Here the uniaxial strain along z is varied until the band gap of SiO2 (rutile) lies within 0.03 eV of 4.92 eV. Every run uses PBE and the unnamed program. It should be borne in mind that the computations are limited to 0, +0.6, +1.2, +2.4 and +3 %.

A first calculation at +3 % yields 4.41 eV. With the first run made at a limit of the range and its value too low, settings on only one side are left for consideration. +2.4 % is selected next. The result is 4.53 eV.

A straight line through the last two runs reaches the target at about +0.45 %. The nearest available setting is +0.6 %, which gives 4.91 eV. This meets the target of 4.92 eV within the tolerance, and the search ends after three runs.